Using LAK in VASP 6.6.1, we calculate the minimum direct gap of 11 crystals that contain tin one by one until a value of 0.582 eV, within 0.100 eV, is found. Prior to these calculations, the structures were relaxed with r2SCAN+rVV10.

The mean atomic mass of each candidate is already known and is listed below.

```
candidate          mean atomic mass (u)
SnO (Pmn2_1)                       67.4
SnHCl2 (P2_1/c)                    47.7
SnPb5O8 (P-1)                      91.6
CdSnO2 (P4mm)                      65.8
Sn3Sb6Te11Se (Cm)                 122.3
SnICl (Pnma)                       93.7
SnSb2Te2Se2 (R3m)                 110.8
SnBiSbTe4 (R-3m)                  137.1
ZrSnS4 (P2/m)                      56.4
HfSnO3 (R-3)                       69.0
TaSn2BiO6 (Pmm2)                   72.3
```

Among crystals that contain tin, a higher mean atomic mass mostly goes with a smaller minimum direct gap, according to earlier results. The search uses this trend.

CdSnO2 is calculated first and gives a minimum direct gap of 1.348 eV.

Since the result exceeds the target, the next candidate has a higher mean atomic mass. This is SnPb5O8 (91.6 u), which gives 3.063 eV.

The value for SnPb5O8 lies further from the target than expected from the mean atomic mass. This shows that the mean atomic mass is not all that counts. The search proceeds. To lower the result, we select SnBiSbTe4, with a higher mean atomic mass of 137.1 u. Its value is 0.591 eV.

The search is thus complete after three runs, with this crystal as the result.